This search looks for the strain along [0001] under uniaxial stress that gives Ti4AlN3 (P6_3/mmc) a density of 4.90 g/cm³. The tolerance is 0.01 g/cm³. Each run uses PET-MAD-S 1.6+D3(BJ) in UPET. Settings are fixed in advance. They are -3, -1.5, 0, +1.5 and +3 %, and runs are possible at these only.

At 0 %, the first calculation gives 4.87 g/cm³.

So far the result is too low. Since stretching a crystal usually lowers its density, the search moves to −1.5 %. That run gives 4.90 g/cm³. The target is met at −1.5 %, with 4.90 g/cm³. In all, two runs were made.